# Target minimum direct gap among crystals of space group I-4

We want to find, among 10 crystals of space group I-4, one with a minimum direct gap of 1.55 eV, give or take 0.20 eV. Candidates are calculated one after another with AM05 in Quantum ESPRESSO. Structures were not relaxed in these runs but taken from a prior relaxation with PBEsol.

We already have the mean atomic mass for all the candidates. It is given in the table below.

```
candidate    mean atomic mass (u)
Mg2SiSnN4                      31
AlPO4                          20
LiH2N                           6
GaPO4                          27
ZrHfTiSiS8                     50
AlPSe4                         62
BPO4                           18
ZrSi2GeO8                      29
ZrHfTiSiO8                     39
ZrHfTiSiSe8                    81
```

For crystals of space group I-4, previous results suggest that the minimum direct gap is usually smaller when the mean atomic mass is higher. This steers the search. For Mg2SiSnN4, the first candidate, the calculated minimum direct gap is 2.44 eV. This is above the target, so we move to a crystal with a higher mean atomic mass, namely ZrHfTiSiO8 (39 u), which gives 3.50 eV. Contrary to the rule of thumb, ZrHfTiSiO8 takes us further from the target. The mean atomic mass evidently does not decide everything, and we carry on. Since the value is too high, a crystal with a higher mean atomic mass comes next. That is AlPSe4, at 62 u, and it yields 1.54 eV. That makes this the crystal we were after, and the search is complete.